From a set of 16 crystals of four elements, a crystal with an effective electron mass of 1.25 mₑ, within 0.04 mₑ, is to be found by successive LDA calculations with VASP 6.6.1.

Values of the minimum direct gap from earlier calculations are given below for all candidates.

<table>
<tr><th>candidate</th><th>structure</th><th>minimum direct gap (eV)</th></tr>
<tr><td>AlGa2InS6</td><td>R3</td><td>1.2</td></tr>
<tr><td>ZrSnPb2O6</td><td>Pmm2</td><td>2.5</td></tr>
<tr><td>BaTiV2O8</td><td>I-4m2</td><td>1.5</td></tr>
<tr><td>TaNbH2O6</td><td>R32</td><td>2.5</td></tr>
<tr><td>Mg7Te5SeS</td><td>Cm</td><td>2.0</td></tr>
<tr><td>ZrGe2SnO6</td><td>R3m</td><td>2.7</td></tr>
<tr><td>ZrSiGeO6</td><td>P2</td><td>4.6</td></tr>
<tr><td>Al2In2SbAs3</td><td>Pm</td><td>0.4</td></tr>
<tr><td>MgZn3Hg2Se6</td><td>P31m</td><td>0.5</td></tr>
<tr><td>Cs2InBiF6</td><td>Fm-3m</td><td>1.4</td></tr>
<tr><td>RbVCrO6</td><td>Imma</td><td>1.0</td></tr>
<tr><td>Na2Li2TeSe</td><td>P4mm</td><td>2.0</td></tr>
<tr><td>BaSrHf2O6</td><td>Imm2</td><td>3.9</td></tr>
<tr><td>Hf2SiGeO8</td><td>I-4</td><td>4.7</td></tr>
<tr><td>La2YScO6</td><td>P4/mmm</td><td>1.7</td></tr>
<tr><td>RbNaPb2Cl6</td><td>P4/mmm</td><td>1.5</td></tr>
</table>

For crystals of four elements, it is known from earlier results that the effective electron mass is mostly larger where the minimum direct gap is larger. This relation is applied when candidates are chosen.

A value of 0.04 mₑ is obtained for Al2In2SbAs3, the first candidate.

Since this result is too low, a crystal with a larger minimum direct gap is selected next: Hf2SiGeO8, with 4.7 eV, which gives 1.23 mₑ.

With this value, the target of 1.25 mₑ is reached, and this crystal was taken as the answer after two runs.